At which share of Ge replaced by Zr does the volume per atom of Si3Ge3N8 (R-3m) reach 10.352 Å³, within 0.100 Å³? I answer this with revPBE calculations in VASP. In this workflow I am limited to the settings 0, 33.3, 66.7 and 100 %.

I start at 100 %, which gives 11.211 Å³. Because the first run, at the end of the range, gave a value that was too high, I could only move in one direction. I chose 66.7 % and obtained 10.627 Å³. That moved toward the target without reaching it. I continue in the same direction to 33.3 % and get 10.118 Å³. No setting meets the target. Settings 33.3 % and 66.7 % are neighbours, and 10.352 Å³ falls between their results, yet both miss by more than the tolerance. I report 33.3 % as the closest, at 10.118 Å³, and note that linear interpolation puts the target near 49 %.

The table below lists every run described above, in the order I made them.

```
share replaced (%)  volume per atom (Å³)
100                               11.211
66.7                              10.627
33.3                              10.118
```